### A screen of crystals that contain tellurium for a target Young's modulus

Using HSE06 in VASP 6.6.1, we went through 11 crystals that contain tellurium one candidate at a time, looking for one with a Young's modulus of 181.42 GPa, within 1.00 GPa.

Earlier calculations give the mean nearest-neighbour distance for every candidate, as summarised in the following table.

```json
[
  {"candidate": "Cd4TeSeS2", "structure": "I-4", "mean nearest-neighbour distance (Å)": 2.606},
  {"candidate": "AlAgHg2Te4", "structure": "I-42m", "mean nearest-neighbour distance (Å)": 2.708},
  {"candidate": "AlAgTe2", "structure": "I-42d", "mean nearest-neighbour distance (Å)": 2.675},
  {"candidate": "Mg2TeS", "structure": "Cm", "mean nearest-neighbour distance (Å)": 2.546},
  {"candidate": "Cd2TeS", "structure": "I-42d", "mean nearest-neighbour distance (Å)": 2.634},
  {"candidate": "MgTe", "structure": "wurtzite", "mean nearest-neighbour distance (Å)": 2.795},
  {"candidate": "MgCdTe2", "structure": "P-4m2", "mean nearest-neighbour distance (Å)": 2.807},
  {"candidate": "AlCuTe2", "structure": "I-42d", "mean nearest-neighbour distance (Å)": 2.614},
  {"candidate": "Al2CuAgTe4", "structure": "I-4", "mean nearest-neighbour distance (Å)": 2.646},
  {"candidate": "Mg4TeS3", "structure": "Cm", "mean nearest-neighbour distance (Å)": 2.492},
  {"candidate": "GaBiTeO6", "structure": "P312", "mean nearest-neighbour distance (Å)": 1.978}
]
```

Among crystals that contain tellurium, a larger mean nearest-neighbour distance has mostly gone together with a lower Young's modulus in earlier results. This trend guides which candidate we try next.

1. We begin with AlAgHg2Te4, whose Young's modulus comes out at 44.46 GPa.
2. This is too low, so we turn to a crystal with a smaller mean nearest-neighbour distance: GaBiTeO6, whose mean nearest-neighbour distance is 1.978 Å. It gives 181.06 GPa.

This is within the tolerance of the target value, so this crystal is the one we were looking for, found after two runs.